**Target mean nearest-neighbour distance of Rb2KAsF6 (Fm-3m): determination of the shear strain between [001] and [110]**

Calculations with r2SCAN in VASP determine the shear strain between [001] and [110] at which the mean nearest-neighbour distance of Rb2KAsF6 (Fm-3m) comes to 2.317 Å, within 0.001 Å. Calculations are available only at 0, +0.75, +1.5 and +2.25 %.

At 0 %, the first result is 2.325 Å. With the first run at an extreme setting giving too high a value, the search can continue on one side only. It continues with +1.5 %, which gives 2.317 Å. This meets the target within the tolerance, and no further runs are needed.